We look for the share of Ga replaced by In that brings the bulk modulus of AlGa3O6 (R3) to 225.1 GPa, to within 2.0 GPa, calculating with PBEsol in the unnamed code. Only the settings 0, 33.3, 66.7 and 100 % were available for the calculations.

The first run, at 100 %, gives 178.0 GPa. Because the starting setting was already at the edge of the range, a result that is too low leaves the search with only one direction to move in. Trying 66.7 % next gives 178.9 GPa. That moved in the right direction, though not far enough. The next run is further on, at 0 %, with 225.1 GPa. With this result inside the tolerance, we can stop the search.